Target: a transverse strain of 0.657 % (within 0.090 %) for W3MoO12 (Cm). The strain along [100] under uniaxial stress is varied and each setting is calculated with PBEsol in VASP 6.6.1. The entries for this crystal cover -2.4, -1.2, +1.2 and +2.4 % and no other settings.

Starting at −2.4 %, the run gives 0.870 %.

The value so far is too high. Since a crystal that is stretched in one direction usually shrinks across it, the next run uses −1.2 %, which gives 0.433 %. The search ends without a setting that satisfies the tolerance. The results for the neighbours −2.4 % and −1.2 % lie on either side of 0.657 %. The better of the two is −2.4 %, at 0.870 %. Linear interpolation between them suggests a setting of about −1.8 %.